## Searching crystals that contain aluminium for a given band gap

The question here is which of 10 crystals that contain aluminium reaches a band gap of 2.1 eV, within 0.1 eV. Candidates are calculated one after the other with BLYP, using SIESTA. Structural relaxation was done beforehand with PBE, and the values here were calculated on those structures.

Each candidate's mean atomic mass was available from the start and is listed below.

```
candidate  structure  mean atomic mass (u)
Al2GaInN4         P1                  36.8
Al4P3N           R3m                  26.9
ScAl2GaO6         Cm                  26.5
Al3BN4            Pm                  18.5
Ta5Al2C3        R-3m                  99.5
TiAlAs2        P-4m2                  56.2
AlMoN         P4/nmm                  45.6
ScAl2N3        P-3m1                  23.5
Al2GeSnO6         R3                  34.1
Al2CoIr       P4/mmm                  76.3
```

Among crystals that contain aluminium, earlier results suggest that the band gap mostly falls as the mean atomic mass rises. The search uses this to choose the next candidate. The search starts with Al3BN4, whose band gap turns out to be 4.5 eV. Too high, so the next choice is TiAlAs2, whose mean atomic mass is higher (56.2 u). The result is 0.0 eV. By a linear estimate from the last two results, the target corresponds to a mean atomic mass near 38.6 u. The closest remaining candidate is Al2GaInN4 (36.8 u), which yields 2.1 eV. This crystal fits the search, and no further candidates are needed.